**Finding a crystal with a chosen band gap among crystals of three elements**

There are 14 crystals of three elements to choose from. We look for one with a band gap of 4.92 eV, within 0.20 eV. The band gap is calculated with r2SCAN+rVV10 in VASP, one candidate at a time. The atomic positions and cells had already been relaxed with PBEsol.

The mean atomic mass is already known for each candidate. The table lists it.

```
candidate  structure  mean atomic mass (u)
Zr4HfO10      I4/mmm                 46.89
Zr4HfO10        R-3m                 46.89
TiIn3O6           R3                 48.83
SiGeO4         F-43m                 27.45
LaNbO4         P-4m2                 49.30
MgZn2O3       Cmc2_1                 33.84
AlGa5Sb6        P3m1                 92.18
ZrHfO4         P-4m2                 55.62
Nb2CS       P6_3/mmc                 57.47
VPtTe4          P2/m                126.07
Sc3AlPb        Pm-3m                 73.81
Ti5Si3Ge2       P2/m                 46.88
FeCo2Si6       P-3m1                 38.02
ScPO4       I4_1/amd                 23.32
```

Earlier data on crystals of three elements help here. In these, the band gap is mostly smaller where the mean atomic mass is higher. This tells us which candidate to try.

TiIn3O6 is calculated first. Its band gap is 0.00 eV.

The result is below the target. The next candidate should have a lower mean atomic mass. We take ScPO4, whose mean atomic mass is 23.32 u. It gives 5.33 eV.

The last two results give a linear estimate. The target should lie at a mean atomic mass of about 25.28 u. Among those left, SiGeO4 is closest at 27.45 u. It yields 4.97 eV.

This is the crystal we were looking for. The search stops here.